Searching crystals of space group P3m1 for a wanted minimum optical phonon frequency

We have 16 crystals of space group P3m1. We want one with a minimum optical phonon frequency of 120.66 cm⁻¹, give or take 6.00 cm⁻¹. Each candidate is calculated in turn with vdW-DF-C09 in SIESTA 5.4.2. For each candidate, earlier calculations provide the mean nearest-neighbour distance. These values are collected below.

```
candidate   mean nearest-neighbour distance (Å)
MgGeN2                                    1.897
Si3Sn                                     2.435
GaBP2                                     2.096
Zn2TeSe                                   2.495
MgCdS2                                    2.484
Zn2CuO3                                   1.953
InBN2                                     1.717
MgSiN2                                    1.798
Ga2InSbAs2                                2.568
Pb2TeSe                                   3.066
Ge3Te2Se                                  2.822
InBSbN                                    1.912
MgSnN2                                    2.068
MgCdTe2                                   2.807
Si3Pb                                     2.452
Ge3C                                      2.145
```

For crystals of space group P3m1, mean nearest-neighbour distance and minimum optical phonon frequency tend to move in opposite directions. A larger mean nearest-neighbour distance mostly means a lower minimum optical phonon frequency. This trend steers the search.

First candidate: MgCdTe2, with a minimum optical phonon frequency of 23.07 cm⁻¹. The last result is too low. So the next candidate has a smaller mean nearest-neighbour distance: GaBP2, at 2.096 Å. It gives 110.95 cm⁻¹. Linear estimate from the last two results: mean nearest-neighbour distance about 2.017 Å. Closest remaining candidate MgSnN2 (2.068 Å) gives 118.53 cm⁻¹. This is the crystal we wanted. No further candidates are needed.